The aim is to find the share of Cd replaced by Zn that gives CdTe (rock salt) a mean nearest-neighbour distance of 2.959 Å, within 0.009 Å. This is worked out with a series of calculations using r2SCAN in VASP. Only 0, 25, 50, 75 and 100 % are available as settings for the runs.

A first calculation at 75 % yields 2.916 Å. The value is below the target, and it is not yet clear which way the setting should change. At 100 % the result is 2.863 Å. Drawing a straight line through the last two results puts the target near 55 %. We take 50 %, the closest setting on offer, and get 2.955 Å. This is close enough to the target of 2.959 Å, and the search stops.